## Dependence of the mean nearest-neighbour distance of Zr4Nb2CN5 (Pm) on the biaxial strain in the (100) plane

For Zr4Nb2CN5 (Pm), the biaxial strain in the (100) plane is varied until the calculated mean nearest-neighbour distance equals 2.2224 Å within 0.0010 Å. All runs use PBEsol in Quantum ESPRESSO 7.5. Calculations are available only at the settings -2, -1, 0, +1 and +2 %.

A first calculation at 0 % gives a value of 2.2287 Å. At this stage the value was too high. It is known that stretching a crystal usually moves its atoms apart. The search therefore turned to -2 %, and the result was 2.2126 Å. From the last two runs, a linear estimate puts the target at roughly -0.8 %. At -1 %, the nearest setting available, the result is 2.2219 Å. That result is within the tolerance, and the search is complete after three runs.